Here I try to find, out of 13 crystals that contain indium, one whose mean nearest-neighbour distance is 2.68 Å within 0.04 Å. Each candidate is calculated separately with PBEsol in VASP 6.6.1.

The mean atomic mass of each candidate is already known and is listed below.

```
candidate           mean atomic mass (u)
Li2AlInSe4 (I-4)                    58.9
Al2GaIn2P5 (R3m)                    50.8
Ga3In3As5P (Pmm2)                   79.9
AlGa2InSb4 (P3m1)                   96.0
InAu6Sn (P4/mmm)                   176.9
In8SiGeO16 (P-1)                    49.0
Al2In2SbP3 (Cmm2)                   62.3
Ga3In3Sb2AsP3 (Cm)                  80.4
Li3InN2 (I4_1/amd)                  27.3
InAu2Sn2Pb (R3m)                   158.9
ScInO3 (P6_3/mmc)                   41.6
AlGa2InAs4 (Pm)                     72.6
In2Rh (I4/mcm)                     110.8
```

In earlier results for crystals that contain indium, the mean nearest-neighbour distance mostly rises with the mean atomic mass, so a higher mean atomic mass points to a larger mean nearest-neighbour distance. I picked candidates on that basis.

Al2GaIn2P5 comes first, and its mean nearest-neighbour distance is 2.39 Å.

Too low, so next comes AlGa2InSb4 with a higher mean atomic mass of 96.0 u, giving 2.68 Å.

With this result, the search is complete. This is the crystal I was after.